Finding the biaxial strain in the (100) plane that sets the volume per atom of Al7CoCu4Ir4 (Cmm2)

Goal: find the biaxial strain in the (100) plane that gives Al7CoCu4Ir4 (Cmm2) a volume per atom of 13.35 Å³, to within 0.02 Å³. Each run is a MACE-MPA-0 calculation in MACE 0.3.16. The available settings are -2.25, -1.5, -0.75 and 0 %. No other settings can be run.

At -1.5 %, the first run gives 13.23 Å³. Because stretching a crystal usually gives it more volume, a result that is too low calls for a move toward -0.75 %. That run gives 13.35 Å³. This is within the tolerance, so the search ends.